Finding the pressure at which GaAl3N4 (P-43m) reaches a set lattice parameter a

For GaAl3N4 (P-43m), find the pressure at which the lattice parameter a comes to 4.31 Å within 0.01 Å. Each run is a calculation with PBEsol in Quantum ESPRESSO. The setting must be one of 0, 4, 8, 12 and 16 GPa, as no other runs are possible.

Run one is made at 8 GPa and gives 4.35 Å. Here the value is too high. It is known that pressure usually shortens the lattice parameters, so 12 GPa is chosen next. The run gives 4.33 Å. A straight line through the last two runs reaches the target at about 16.0 GPa. The nearest available setting is 16 GPa, which gives 4.31 Å. This is within the tolerance, so the search ends here.